In this exercise we look for the pressure at which CdAs2 (I4_122) has a lattice parameter c of 4.668 Å, within 0.001 Å. The calculations are done with PBEsol in VASP. Runs are available only at 0, 0.5, 1 and 1.5 GPa, and no intermediate settings may be used.

Our first run is made at 0 GPa, and it gives 4.674 Å. At this stage the value is too high. It is known that pressure usually shortens the lattice parameters, and so the setting 0.5 GPa should bring the value closer to the target. The run gives 4.668 Å. This falls within the tolerance, and with it the search ends after two runs in all.